At which biaxial strain in the (0001) plane does the density of WMoN2 (P-3m1) come to 12.60 g/cm³, within 0.04 g/cm³? Calculations with PET-OMat-S in UPET answer this. Calculations can be run only at the following settings: -2, -1, 0, +1 and +2 %.

The search begins at −2 %. The result is 12.99 g/cm³. So far the result is too high. It is known that stretching a crystal usually lowers its density, and this points to 0 % as the next setting. That run gives 12.62 g/cm³. With this result inside the tolerance, the search for 12.60 g/cm³ is complete after two runs.